In this example, the question is at which share of Zr replaced by Ti the band gap of Zr2N2O (I4/mmm) reaches 1.6 eV, within 0.1 eV. To answer it, we run calculations with r2SCAN+D3(BJ)-ATM in the unnamed plane-wave code. Before you choose, check which settings are available. The calculations exist only for 0, 25, 50, 75 and 100 %.

The first calculation, at 50 %, gives 1.4 eV. This value is below the target, and one point alone does not show the direction to move. A second run at 75 % gives 1.1 eV. Next, we draw a straight line through the last two points. It meets the target near 33 %, so we run at 25 %, the closest setting, and get 1.6 eV. That is within the tolerance of the target, so the search is finished.